Which of 15 crystals that contain nitrogen has an effective electron mass of 0.182 mₑ, to within 0.020 mₑ? Each candidate is calculated in turn with PBE in CP2K. The candidates and their minimum direct gap, taken from earlier calculations, are shown below.

```
candidate	structure	minimum direct gap (eV)
LaHfNO2	Pmma	1.240
AlGa2P2N	Imm2	0.356
SiGeSnN4	Pm	1.655
Zn2SiSnN4	Pc	1.381
YGaIn2N4	Cm	0.582
YAl2InN4	P-42m	1.773
Sc2AlN3	R3	2.296
Mg4Si2GeSnN8	P1	2.887
Hf3Ge3N8	R3	1.241
YScAlN3	C2/m	1.257
Ge2SnN4	P2_1/m	0.952
AlBN2	R3m	4.040
Zr3N4	I-43d	1.663
AlGa2P2N	Cm	0.430
YSc2InN4	I4/mmm	0.691
```

The choice is guided by earlier results for crystals that contain nitrogen: in these, the effective electron mass is mostly larger where the minimum direct gap is larger.

1. The first calculation, for Mg4Si2GeSnN8, gives an effective electron mass of 0.293 mₑ.
2. The value is above the target. The next candidate has a smaller minimum direct gap: Sc2AlN3, at 2.296 eV, which gives 0.731 mₑ.
3. Sc2AlN3 goes against the expected trend, moving the result away from the target. Other factors besides the minimum direct gap must matter. As the result is too high, the search moves to a smaller minimum direct gap, choosing AlGa2P2N (Imm2) (0.356 eV). This gives 0.100 mₑ.
4. Drawing a straight line through the two latest results gives a minimum direct gap of about 0.608 eV. YGaIn2N4, with 0.582 eV, is the nearest of those remaining and gives 0.094 mₑ.
5. Contrary to the rule of thumb, YGaIn2N4 takes the value further from the target. Evidently the minimum direct gap is not the only factor. As the result is too low, the search moves to a larger minimum direct gap, choosing Ge2SnN4 (0.952 eV). This gives 0.171 mₑ.

That matches the target of 0.182 mₑ, and the search stops after five runs.